I want to find the strain along [010] under uniaxial stress at which the volume per atom of TaMo6 (Fmmm) reaches 16.304 Å³, within 0.010 Å³, using PBE calculations in VASP. My runs have to be done at one of 0, +1, +2 and +3 %.

First setting tried: 0 %. Result: 16.112 Å³. So far the result is too low. I know that stretching a crystal usually gives it more volume, so the next setting to try was +1 %. It gave 16.177 Å³.

Drawing a straight line through the last two points puts the target near +3.0 %. At +3 %, the nearest available, the result is 16.307 Å³. Close enough to 16.304 Å³. Search done.

I list every run so far below, in the order in which it was made.

| strain (%) | volume per atom (Å³) |
|---|---|
| 0 | 16.112 |
| 1 | 16.177 |
| 3 | 16.307 |